### A target band gap among crystals that contain scandium

Which of 8 crystals that contain scandium has a band gap of 5.209 eV, within 0.090 eV? We calculate the band gap for one candidate at a time, with B3LYP in Quantum ESPRESSO 7.5. The crystal structures come from an earlier relaxation with r2SCAN.

For all candidates the mean atomic mass is known in advance. Here it is:

```
candidate	structure	mean atomic mass (u)
KScTi2O6	Fm-3m	27.58
Sc2TaNbO8	Cm	40.98
Cs3ScCl6	Fm-3m	65.64
LaScAl2O6	P4/mmm	33.38
K3ScCl6	Fm-3m	37.50
Rb3ScCl6	Fm-3m	51.41
Sc3AlN4	P-43m	27.23
ScTaNbAlO8	Cm	39.48
```

The choice follows a trend from earlier results for crystals that contain scandium: a higher mean atomic mass mostly comes with a larger band gap.

The first candidate is Cs3ScCl6. Its band gap comes out as 5.981 eV. This is too high. So we pick a crystal with a lower mean atomic mass: Rb3ScCl6, with 51.41 u. It gives 5.972 eV. We need a lower value, so we move to a lower mean atomic mass. Sc2TaNbO8 has 40.98 u and gives 5.216 eV. This is within the tolerance of the target, and the search stops after three runs.